The aim is the pressure at which AlBSbP (P3m1) has a change in volume per atom of −3.3 % (tolerance 0.4 %). Runs were done with PET-MAD-S 1.6 in UPET. There are no runs outside 3, 6, 9 and 12 GPa, so intermediate settings cannot be checked.

First run, at 12 GPa: −10.4 %. Too low at the extreme setting means the remaining settings are all on one side. The next run uses 6 GPa and returns −5.9 %. Fitting a line through the last two results puts the target near 2.5 GPa. I ran the nearest setting, 3 GPa: −3.2 %. That is within the tolerance of the target, so the search stops here after three runs.